For BaBiO3 (R-3), the aim is a volume per atom of 17.14 Å³, within 0.01 Å³, and the quantity to be varied is the strain along [0001] under uniaxial stress. The calculations were carried out at the CHGNet 0.3.0 level in the chgnet package. Calculations are, however, available only at -3, -2, -1 and 0 %, so the answer must be drawn from these settings alone.

The calculation at 0 % returns 17.21 Å³. It is known that stretching a crystal usually gives it more volume. As the result obtained so far is too high, the search moves accordingly to −2 %, where the value is 17.07 Å³.

A linear estimate from the last two points places the target near −1.0 %, so the next run is at −1 %, the closest setting available. It gives 17.14 Å³. As this is within the tolerance of the target, the search is complete, having required three runs in all.